**Tuning the lattice parameter a of LiGaS2 (I-42d) through the share of S replaced by Se**

We want the lattice parameter a of LiGaS2 (I-42d) to equal 5.6989 Å, within 0.0100 Å. The setting we vary is the share of S replaced by Se. Each run is a PBEsol calculation in the unnamed plane-wave code. Keep in mind that only a few settings are available. They are 0, 25, 50, 75 and 100 %.

Our starting point is 100 %. There the calculation gives 5.8431 Å.

The first run sat at one end of the range of settings, and its result came out too high. That leaves settings on one side only. The next run, at 75 %, gives 5.7701 Å.

Let us use a straight line through the last two results. It suggests about 51 %. The closest setting we can run is 50 %. The result there is 5.6929 Å.

This is within the tolerance. So the search stops here.